The runs below search 9 crystals that contain scandium for one whose minimum direct gap is 4.411 eV, allowing 0.200 eV either way. Each run covers one candidate and uses LDA in SIESTA. The calculations use structures that had first been relaxed with r2SCAN.

The table below lists the mean atomic mass of each candidate, which was known before the search began.

```
candidate	structure	mean atomic mass (u)
Sc4InBN6	P3m1	32.46
Sc3In4BN8	P3m1	44.81
ScAlO3	P6_3/mmc	23.99
Sc2SnTe4	I-4m2	102.72
Sc2Al2In3N7	R3m	41.88
ScInO3	P6_3/mmc	41.55
ScAlGa2N4	Pm	33.43
MgSc2GeO6	P2_1/c	28.28
ScGaO3	P6_3/mmc	32.54
```

Among crystals that contain scandium, earlier results suggest that the minimum direct gap mostly falls as the mean atomic mass rises. The search uses this to choose the next candidate.

The search starts with Sc2SnTe4, whose minimum direct gap turns out to be 0.334 eV.

To bring the result up, the search picks a crystal with a lower mean atomic mass: ScInO3 (41.55 u). It gives 2.297 eV.

That is below the target. The next candidate therefore has a lower mean atomic mass: ScAlO3, at 23.99 u, which gives 4.441 eV.

This crystal fits the search, and no further candidates are needed.